**Adjusting the thickness of a film with (010) faces to reach a target density of states near the Fermi level in HfPtSi2 (Pmn2_1)**

At which thickness of a film with (010) faces does the density of states near the Fermi level of HfPtSi2 (Pmn2_1) come to 0.318 states/eV per atom, within 0.003 states/eV per atom? This is found out here by a series of calculations with r2SCAN, carried out in the unnamed code. A different method, PBEsol, had been used to relax the crystal structures before these calculations were made. For this question, the settings at which runs can be carried out are 5.7, 11.4, 17.1 and 22.8 Å, and no others.

A value of 0.451 states/eV per atom is found in the first run, which is made at 5.7 Å. A value that is too high was found at the first setting, which lies at the edge of the available range. All remaining candidates are on one side of it. 17.1 Å is therefore chosen, and the result is 0.311 states/eV per atom.

At 5.7 Å and 17.1 Å, one result is above the target and the other below it. A run at 11.4 Å, between the two, gives 0.318 states/eV per atom. The result is close enough to the target, 0.318 states/eV per atom, and no further runs are needed. In total, three runs were made.